Searching crystals that contain tantalum for a wanted effective hole mass

Among 8 crystals that contain tantalum, which one has an effective hole mass close to 0.732 mₑ? We accept anything within 0.050 mₑ. Each run is a PBE calculation in Quantum ESPRESSO.

Here is the band gap of each candidate. We know these from earlier calculations.

| candidate | structure | band gap (eV) |
|---|---|---|
| Li2TaNbO6 | C2/m | 3.72 |
| Li2TaNbS6 | R3 | 0.85 |
| Li2TaNbO6 | C2/c | 3.86 |
| TaNbSe5 | Pmn2_1 | 0.67 |
| Lu2TaNbO8 | C2 | 3.64 |
| Y2TaNbO8 | P-4m2 | 1.90 |
| ScTaO4 | P-4m2 | 2.64 |
| LuYTa2O8 | C2 | 4.10 |

Here is a rule of thumb for crystals that contain tantalum. When the band gap is larger, the effective hole mass is mostly larger, too. Earlier results support this, and we use it to choose. We start with ScTaO4. The result is 1.328 mₑ. Above target. We go to Li2TaNbS6, with its smaller band gap of 0.85 eV, and get 0.734 mₑ. This is close enough to 0.732 mₑ. So this crystal is the one we wanted.